# Density of states at the Fermi level of VWTe2S2 (P3m1) as a function of biaxial strain in the (0001) plane

At which biaxial strain in the (0001) plane does the density of states at the Fermi level of VWTe2S2 (P3m1) come to 0.46 states/eV per atom, within 0.01 states/eV per atom? Calculations with LDA, performed in VASP 6.6.1, are used to answer this. The geometries were taken from an earlier relaxation with PBE+D3(BJ). Only the following settings can be evaluated: 0, +1.5, +3 and +4.5 %.

A first calculation at 0 % yields 0.36 states/eV per atom.

The first run used the setting at one end of the available range, and its result was too low. Only settings on one side therefore remain, and the next run uses +1.5 %. It gives 0.41 states/eV per atom.

The linear estimate based on the last two runs is approximately +3.0 %. The closest setting that can be used is +3 %, and it yields 0.46 states/eV per atom.

This is within the tolerance of the target, and the search ends.